Among 8 crystals of space group P-6m2 that contain sulfur, one with a net spin moment per atom of 1.2 μB, within 0.1 μB, is sought. Candidates are calculated one at a time with PBEsol in VASP.

Earlier calculations give the following values of density of states near the Fermi level for the candidates:

```
candidate,DOS within 0.2 eV of the Fermi level (states/eV per atom)
V2Te2S,0.480
Rb2VCS,0.614
Sc2MnSO3,0.279
MnZnS2,0.237
Na2VCS,0.604
FeSbTe2S2,0.654
VTl2CS,0.586
VIn2CS,0.647
```

The choice is guided by earlier results for crystals of space group P-6m2 that contain sulfur: where the density of states near the Fermi level is higher, the net spin moment per atom is mostly smaller.

First candidate: VIn2CS, giving 0.1 μB. Too low. Next is MnZnS2, whose density of states near the Fermi level is lower at 0.237 states/eV per atom, giving 1.2 μB. The result is within the tolerance, and this crystal is the one sought.